# Screening crystals that contain titanium by density

Which of 14 crystals that contain titanium has a density of 5.42 g/cm³, within 0.20 g/cm³? The density was calculated with PET-OMAD-S in UPET, one candidate at a time. Below are the candidates with their mean atomic mass, a property known in advance.

| candidate | mean atomic mass (u) |
|---|---|
| Hf2Ti2CN3 (Pmm2) | 63 |
| TiTaC2 (P-4m2) | 63 |
| ZrTi3C4 (Pm-3m) | 35 |
| TiTa3C4 (I4/mmm) | 80 |
| Ti2RuMoN2 (Imm2) | 53 |
| SrTi2PbO6 (I-42m) | 49 |
| Ti2WSi6 (C222) | 50 |
| TiAl3WSn (Fdd2) | 72 |
| Ti2PbC (P6_3/mmc) | 79 |
| TiNb3N4 (Pm-3m) | 48 |
| HfTiSi2C4 (P3m1) | 41 |
| HfTi5CN5 (P3m1) | 42 |
| TiCu (P3m1) | 56 |
| Ti2Pd3MoGe3 (Amm2) | 81 |

Within crystals that contain titanium, the mean atomic mass and the density have mostly risen together in earlier results: a higher mean atomic mass, a higher density. That helps decide where to look. The first candidate is Ti2RuMoN2, whose density comes out at 7.79 g/cm³. Since the value is too high, the next candidate should have a lower mean atomic mass. That is ZrTi3C4, at 35 u, and it yields 5.47 g/cm³. The search is finished: this is the crystal that was sought, found after two runs.